Picking one of the crystals that contain molybdenum by its formation energy

Which of 13 crystals that contain molybdenum has a formation energy of -1.60 eV/atom, within 0.09 eV/atom? The formation energy is calculated with AM05 in SIESTA 5.4.2, one candidate at a time.

The table below collects the mean nearest-neighbour distance for every candidate, as found in earlier calculations.

```
candidate   structure  mean nearest-neighbour distance (Å)
BaSrNiMoO6      F-43m                                 2.11
NiRuWMo          Pmm2                                 2.64
Ti2MoN3          Immm                                 2.09
Li2ZrMoO6          R3                                 1.95
TiMo3N2          Imm2                                 2.07
NbMo3            P2/m                                 2.73
Ru5Mo3            R32                                 2.49
WMoN2        P6_3/mmc                                 2.15
TiNbWMoO8          Pm                                 1.96
NbMo        CsCl type                                 2.77
NbMoN2           P3m1                                 2.18
Ta3MoN2          P3m1                                 2.14
NbMoSiC          P3m1                                 2.29
```

The choice is guided by a trend seen earlier for crystals that contain molybdenum. Those with a larger mean nearest-neighbour distance mostly show a higher formation energy.

The search begins with NbMo3, whose formation energy is -0.07 eV/atom.

Too high, so a smaller mean nearest-neighbour distance is wanted next. NbMoN2, with 2.18 Å, gives -1.02 eV/atom.

The result is too high. We move to a crystal with a smaller mean nearest-neighbour distance, TiNbWMoO8 (1.96 Å), which gives -2.33 eV/atom.

A straight line through the last two results puts the target at a mean nearest-neighbour distance of about 2.08 Å. Of the crystals left, Ti2MoN3 comes nearest, at 2.09 Å, and gives -1.56 eV/atom.

So this crystal meets the target -1.60 eV/atom, and no further candidates need to be checked.